Identification of a crystal with a specified minimum direct gap among crystals that contain aluminium

Which of 10 crystals that contain aluminium has a minimum direct gap of 1.1 eV, within 0.1 eV? Candidates were calculated one at a time using LDA in ABINIT. The geometries used were taken from prior relaxations with r2SCAN.

The mean atomic mass was known for each candidate in advance:

```
candidate  structure  mean atomic mass (u)
Al3SbAsP          Cm                 51.43
ScNb2AlO8       C222                 32.15
AlN         wurtzite                 20.49
ScAlGa2N4         Pm                 33.43
AlInAsP       Pmn2_1                 61.92
YAl5N6         P-3m1                 25.65
GaAl3N4        P-43m                 25.84
AlPO4            I-4                 20.33
Al3GaSb4       P-43m                 79.71
Cs2AlGaS4         C2                 61.35
```

The choice was guided by earlier results for crystals that contain aluminium, among which a higher mean atomic mass mostly went with a smaller minimum direct gap.

The search started with AlPO4, which gave 5.7 eV. Since the value exceeded the target, Al3GaSb4 was chosen for its higher mean atomic mass of 79.71 u. The result was 0.6 eV. To bring the value up, a lower mean atomic mass was needed. AlInAsP, at 61.92 u, was calculated and returned 1.0 eV. This crystal fulfilled the target, 1.1 eV, and the search ended after three runs.